Selecting from crystals that contain lithium by elastic constant C11

Of 9 crystals that contain lithium, the aim was to identify one with an elastic constant C11 of 95.44 GPa, to within 3.00 GPa. The elastic constant C11 was obtained with SevenNet-l3i5 in SevenNet 0.13.0, candidate by candidate. Before the search, the volume per atom of every candidate was available from earlier work, and these values were tabulated as follows.

```
candidate  structure  volume per atom (Å³)
Li11Co2        I-43m                  16.5
Li2NbBiS6        R-3                  21.4
Li3Bi2PS6      P-3m1                  19.9
LiCuI2        P4/mmm                  25.1
Li2NbAsO6        R-3                  10.0
LiBiO2      P6_3/mmc                  17.5
Li2ZnCdF6         R3                  11.8
Li2VSe2        P-4m2                  21.1
LiZr4CuS8      F-43m                  20.9
```

Earlier results for crystals that contain lithium showed that those with a larger volume per atom mostly had a lower elastic constant C11, and this guided the choice of candidates.

1. The calculation for Li11Co2, the first candidate, gave 45.02 GPa.
2. The result was too low. A candidate with a smaller volume per atom was therefore chosen, Li2ZnCdF6 at 11.8 Å³, and it gave 96.15 GPa.

This crystal therefore matched the target of 95.44 GPa, and the search was complete after two runs.